We want to find, among 15 point defects in crystals that contain nitrogen, a crystal with a defect formation energy of 2.6 eV, allowing 0.2 eV either way. The defect formation energy is calculated one candidate after another with MACE-MPA-0 in MACE 0.3.16. The table below lists, for each candidate, the outward shift of the neighbours obtained in earlier calculations.

```
candidate     crystal structure                                               defect  mean outward shift of neighbours (Å)
Al2PN                       R3m           Al vacancy (4-fold site), cell of 27 atoms                                 0.237
Zr6CN3                       R3      C-on-N antisite (site 3 of 3), cell of 30 atoms                                 0.015
ZrTiNbN3                   Imm2                  Zr-on-Nb antisite, cell of 30 atoms                                 0.002
MnFe7N2                  P4/mmm                          N vacancy, cell of 39 atoms                                -0.057
Co3CuN                    Pm-3m                          N vacancy, cell of 34 atoms                                -0.111
ScAl2InN4                  P3m1  N vacancy (next to 3 Al and 1 Sc), cell of 31 atoms                                -0.012
SiGe5N8                      Pm            N vacancy (site 6 of 8), cell of 27 atoms                                -0.120
In4As2PN                    R3m           In vacancy (next to 1 N), cell of 31 atoms                                 0.209
TaNbN2                       Cm           Ta vacancy (3-fold site), cell of 23 atoms                                 0.113
Sc4InN5                    R-3m            N vacancy (site 2 of 3), cell of 29 atoms                                 0.132
Hf8N5                     P-4m2            N vacancy (site 1 of 4), cell of 25 atoms                                 0.033
Si3Ge3N8                    P-6                  Ge-on-Si antisite, cell of 28 atoms                                 0.080
Sc5AlN6                    P2/m            N vacancy (site 3 of 4), cell of 23 atoms                                 0.082
HfSi2Ge2SnN8                 P1           Ge vacancy (site 1 of 2), cell of 27 atoms                                 0.366
Hf3Si3N8                     R3                         Si vacancy, cell of 27 atoms                                 0.323
```

The search is guided by a trend seen in earlier results for point defects in crystals that contain nitrogen. In these, the ones with a larger outward shift of the neighbours mostly have a higher defect formation energy as well.

For the C-on-N antisite in Zr6CN3, our first candidate, the result is 1.7 eV. This is too low, so we turn to a crystal with a larger outward shift of the neighbours: the N vacancy in Sc5AlN6, whose outward shift of the neighbours is 0.082 Å. It gives 3.4 eV. Joining the last two results by a straight line, we expect the target near an outward shift of the neighbours of 0.050 Å. The closest remaining candidate is the N vacancy in Hf8N5, at 0.033 Å, which yields -0.1 eV. If the last two results are joined by a straight line, the target falls at an outward shift of the neighbours of about 0.071 Å. The remaining candidate closest to this is the Ge-on-Si antisite in Si3Ge3N8, with 0.080 Å, and we find 2.5 eV. We have therefore found the crystal we were looking for, after four runs in total.